The aim was to find the pressure at which the change in volume per atom of Na2SbH2Cl (Pm) reached -16.0 %, within 0.5 %. This was determined by calculations with PBE in VASP. The available settings were limited to 1, 2, 3 and 4 GPa, and no runs were made at other values.

The run at 4 GPa came first and gave -22.3 %. At the outermost setting, the first run had returned a value below the target. The search continued on the one remaining side with 3 GPa, which gave -19.5 %. A straight line through the last two runs reached the target at about 1.8 GPa. The nearest available setting, 2 GPa, gave -16.3 %. The result at 2 GPa, -16.3 %, met the target of -16.0 %, which ended the search after three runs.